**Search of crystals of space group P3m1 that contain oxygen for a target mean nearest-neighbour distance**

This memo records a search among 14 crystals of space group P3m1 that contain oxygen for a mean nearest-neighbour distance of 2.086 Å within 0.020 Å, calculating one candidate at a time with r2SCAN+rVV10 in the unnamed code. The table below gives the mean atomic mass of every candidate, which is known beforehand.

| candidate | mean atomic mass (u) |
|---|---|
| W2MoO6 | 62.2 |
| TiSi3O8 | 21.7 |
| Si3GeO8 | 23.7 |
| Si3CO8 | 18.7 |
| SrGeCO | 47.1 |
| GePbCO | 77.0 |
| ZnGe2SnO5 | 45.5 |
| MgZn3O4 | 35.6 |
| HfZnGe2O5 | 52.1 |
| Si3SnO8 | 27.6 |
| MgTiGe2O5 | 33.0 |
| GeSnCO | 54.8 |
| MgSiGe2O5 | 30.8 |
| ZnSiGe2O5 | 35.4 |

Within crystals of space group P3m1 that contain oxygen, earlier results link a higher mean atomic mass to a larger mean nearest-neighbour distance in most cases. The selection relies on this. First run: Si3SnO8, giving 1.625 Å. Since the value falls short of the target, GeSnCO is chosen next for its higher mean atomic mass of 54.8 u. Result: 2.096 Å. This crystal is the one sought. The search is complete.